# Search over pressure for a target mean nearest-neighbour distance of Cs2CdSeSO6 (R3m)

The question addressed is at which pressure the mean nearest-neighbour distance of Cs2CdSeSO6 (R3m) reaches 1.9468 Å, within 0.0020 Å. This is answered by r2SCAN calculations in VASP. The runs are limited to 0, 1.5, 3 and 4.5 GPa, and no other settings can be calculated.

A first run was made at 1.5 GPa, giving 1.9578 Å. With the value so far being too high, the search is moved towards 3 GPa, because pressure usually brings the atoms closer together. This run gives 1.9469 Å. As the target is reached within the tolerance, the search is stopped. Two runs were made in all.